Among 12 oxygen-doped crystals, one with a substitution energy of −3.046 eV, to within 0.200 eV, is sought. Each candidate is calculated in turn with r2SCAN in VASP.

The following values of distance to the site's neighbours come from earlier calculations on the candidates.

| candidate | crystal structure | defect | mean distance to neighbours (Å) |
|---|---|---|---|
| Ti2N | P4_2/mnm | O-doped, cell of 24 atoms | 2.089 |
| ZrHf3C2N2 | I4/mmm | O-doped, cell of 32 atoms | 2.365 |
| NbN | NiAs type | O-doped, cell of 36 atoms | 2.274 |
| InH2F | P4/mmm | O-doped, cell of 32 atoms | 2.012 |
| Si3Ge3N8 | Pm | O-doped, cell of 28 atoms | 1.850 |
| Al2GaN3 | C222 | O-doped, cell of 24 atoms | 1.986 |
| LiHF2 | R-3m | O-doped, cell of 32 atoms | 1.041 |
| AlN | P6_3/mmc | O-doped, cell of 48 atoms | 2.031 |
| Hf2CN | R-3m | O-doped, cell of 28 atoms | 2.358 |
| Zn4Si3GeN8 | P1 | O-doped, cell of 32 atoms | 1.733 |
| YIn3N4 | Pm-3m | O-doped, cell of 32 atoms | 2.423 |
| ScB2 | P6/mmm | O-doped, cell of 24 atoms | 2.079 |

The choice among oxygen-doped crystals is guided by earlier results. Within oxygen-doped crystals, a larger distance to the site's neighbours mostly comes with a lower substitution energy.

1. For O-doped InH2F, the first candidate, the substitution energy comes out as 3.132 eV.
2. The target lies below this value, so O-doped ZrHf3C2N2, at a larger distance to the site's neighbours of 2.365 Å, is calculated next: −1.538 eV.
3. Too high, so the search moves to a larger distance to the site's neighbours. O-doped YIn3N4, with 2.423 Å, gives −3.062 eV.

This crystal meets the target of −3.046 eV, so the search stops here.